At which biaxial strain in the (001) plane does the mean nearest-neighbour distance of Ba2BiSbO6 (Fm-3m) come to 2.242 Å, within 0.001 Å? We answer this with r2SCAN calculations in VASP. Runs are available at -1.2, 0, +1.2 and +2.4 % and at no other setting.

The search begins at 0 %, which gives 2.232 Å.

The value so far is too low. Since stretching a crystal usually moves its atoms apart, the search moves to +1.2 %, which gives 2.237 Å.

A straight line through the two latest points meets the target near +2.4 %. At +2.4 %, the closest available setting, we obtain 2.242 Å.

This meets the target: at +2.4 %, the value is 2.242 Å, after three runs in total.